Which share of In replaced by Al brings the band gap of Ga3InN4 (P3m1) to 1.9 eV? We accept results within 0.1 eV. Each run is done with GPAW at the HSE06@PBE level. Structure relaxation was done separately, with PBEsol. Runs are only possible at 0, 33.3, 66.7 and 100 %.

At 33.3 %, the first calculation gives 2.7 eV. This is too high. One run does not show which way to go, so we try 0 % next. It gives 1.9 eV. This value is close enough to the target of 1.9 eV. The search took two runs.